In this exercise, the biaxial strain in the (001) plane is varied until the volume per atom of Co7Ni (Pmm2) equals 10.685 Å³ within 0.020 Å³. The values are calculated with r2SCAN using VASP. The search is restricted to the settings at which runs can be performed, namely -1.5, -0.75, 0, +0.75 and +1.5 %.

At 0 %, the initial run gives 10.603 Å³. We know from physics that stretching a crystal usually gives it more volume. With the present value too low, the appropriate next setting is +0.75 %, and the calculation there gives 10.684 Å³. The result is within the tolerance, so the target of 10.685 Å³ is met and no further runs are needed.